At which share of Cd replaced by Mg does the volume per atom of CdO (zinc blende) reach 12.632 Å³, within 0.200 Å³? This is determined by calculations with MACE-MPA-0 in MACE 0.3.16. The available settings are limited to 0, 25, 50, 75 and 100 %.

At 50 %, 14.464 Å³ is obtained. Above target. To learn the direction, 75 % is tried next: 13.299 Å³. By a straight line through the two latest results, the target lies at about 89 %. The run at 100 %, nearest to it, gives 12.195 Å³. The search ends without a match. 75 % and 100 % are adjacent settings whose results bracket the target of 12.632 Å³, yet both fall outside the tolerance. 100 % comes closest, at 12.195 Å³. Linear interpolation between them gives about 90 % for the target.